### Matching a required longitudinal speed of sound within a set of crystals of space group Pm that contain germanium

Among 9 crystals of space group Pm that contain germanium, one is sought whose longitudinal speed of sound equals 4.275 km/s within 0.060 km/s. The candidates are calculated one after the other with PET-OMat-S in UPET 0.3.1.

Earlier calculations give the following values of mean nearest-neighbour distance for the candidates.

| candidate | mean nearest-neighbour distance (Å) |
|---|---|
| Ni2Ru2Si3Ge | 2.374 |
| Ni2PtIrSi2Ge2 | 2.372 |
| Si2GeSn3N8 | 1.852 |
| Co4SiGe3 | 2.327 |
| CoPd3Si3Ge | 2.395 |
| Co2Pt2SiGe3 | 2.377 |
| Ni3PdSi3Ge | 2.330 |
| CoNi2PtGe4 | 2.384 |
| TiPt7Si5Ge3 | 2.476 |

The choice is guided by earlier results for crystals of space group Pm that contain germanium: where the mean nearest-neighbour distance is larger, the longitudinal speed of sound mostly takes a smaller value.

The first candidate is Co4SiGe3, whose longitudinal speed of sound comes out as 5.505 km/s. Since the value is too high, a candidate with a larger mean nearest-neighbour distance is chosen, namely TiPt7Si5Ge3 (2.476 Å). The calculation gives 4.235 km/s. The result matches the target of 4.275 km/s within the tolerance, so this crystal is the one looked for, found after two runs.